For CuInS2 (I-42d), the volume per atom depends on strain along [100] under uniaxial stress. Which value gives 20.901 Å³, within 0.006 Å³? PBEsol calculations in VASP decide. We may pick from 0, +1, +2 and +3 %. No other setting can be run.

First try: +2 %. This gives 20.860 Å³. We know that stretching a crystal usually gives it more volume. The current value is too low. This points to +3 % as the next setting. The result is 20.900 Å³. It meets the tolerance. In total the search took two runs.